This study identifies, by calculation, the biaxial strain in the (001) plane required for the volume per atom of Fe4Co2NiPt (C2/m) to equal 12.4 Å³ within 0.1 Å³. All runs use PBE as implemented in VASP 6.6.1. Runs are available exclusively at -2, -1, 0, +1 and +2 %, and no intermediate settings were examined.

The first calculation, at +1 %, gives 12.2 Å³. The present value is too low. Because stretching a crystal usually gives it more volume, the appropriate next setting is +2 %, and this yields 12.4 Å³. Agreement with 12.4 Å³ is thus achieved within the tolerance, concluding the search after two runs.